# Matching a target band gap within crystals of space group R-3m that contain hydrogen

Which of 8 crystals of space group R-3m that contain hydrogen has a band gap of 3.12 eV, within 0.10 eV? Band gap is calculated one candidate at a time with PBE in GPAW. From earlier calculations, the candidates have the following volumes per atom.

```
candidate,volume per atom (Å³)
RbKH2,25.1
LaCeH6,10.4
NaAsH6,9.5
HfTiH4,8.1
NaInH4,11.6
Cs2HF,30.7
CsRbH2,30.4
Al3GaH12,11.9
```

In earlier results for crystals of space group R-3m that contain hydrogen, the band gap is mostly larger when the volume per atom is larger. This is used to pick candidates. First candidate: NaAsH6, band gap 0.00 eV. The value lies below the target, and a candidate with a larger volume per atom is taken: CsRbH2 (30.4 Å³), which gives 2.52 eV. The result is too low, so Cs2HF follows, its volume per atom larger at 30.7 Å³. Result 3.20 eV. This crystal lies within tolerance of the target, and the search is complete.